Finding the share of Cs replaced by Rb at which Cs2LiInCl6 (R-3m) reaches a given formation energy

At which share of Cs replaced by Rb does the formation energy of Cs2LiInCl6 (R-3m) reach -1.9555 eV/atom, within 0.0020 eV/atom? Calculations with r2SCAN in VASP answer this. Runs are available only at 0, 25, 50, 75 and 100 %.

The run at 75 % comes first and gives -1.9236 eV/atom. This exceeds the target, but a single run cannot show the direction. At 25 %, the second run yields -1.9440 eV/atom. Continuing in the same direction to 0 % gives -1.9549 eV/atom, since the last step was not enough. This lies close enough to the target of -1.9555 eV/atom, and the search is complete after three runs.

The table lists every run above in order.

```
share replaced (%)  formation energy (eV/atom)
75                                     -1.9236
25                                     -1.9440
0                                      -1.9549
```